## Screening crystals of three elements for a target formation energy

The search covers 11 crystals of three elements, looking for one with a formation energy of -0.663 eV/atom, within 0.050 eV/atom. Each candidate is calculated separately with PBEsol in CP2K. The following table lists the known mean atomic mass of each candidate.

\begin{tabular}{lr}
\hline
candidate & mean atomic mass (u) \\
\hline
LuScO3 (P3m1) & 53.6 \\
ZrRu6Si6 (P6/mmm) & 66.6 \\
Lu2AgGe2 (P4/mbm) & 120.6 \\
YCo6Ge6 (P6/mmm) & 67.6 \\
Zr3TaC4 (Pm-3m) & 62.8 \\
PdPtGe (I-4m2) & 124.7 \\
Au2IBr (R3m) & 150.2 \\
Zn2HgO3 (Cm) & 63.2 \\
Ti2CN (P-6m2) & 30.4 \\
CsTiI3 (cubic perovskite) & 112.3 \\
ZnNiCu2 (P4/mmm) & 62.8 \\
\hline
\end{tabular}

The search is guided by earlier results for crystals of three elements, in which a higher mean atomic mass usually came with a higher formation energy.

1. The first candidate is LuScO3, with a formation energy of -3.555 eV/atom.
2. Since the result is too low, the search turns to Au2IBr, whose mean atomic mass is higher at 150.2 u. Its result is 0.080 eV/atom.
3. If the last two results are joined by a straight line, the target falls at a mean atomic mass of roughly 130.5 u. Of the remaining crystals, PdPtGe (124.7 u) is nearest, and it yields -0.401 eV/atom.
4. A straight line through the last two results puts the target at a mean atomic mass of about 110.8 u. Of the crystals left, CsTiI3 comes nearest, at 112.3 u, and gives -1.175 eV/atom.
5. A linear estimate from the last two results points to a mean atomic mass near 120.5 u. The closest remaining candidate is Lu2AgGe2, with 120.6 u, and its result is -0.673 eV/atom.

That matches the target of -0.663 eV/atom within the tolerance, so the search ends with this crystal.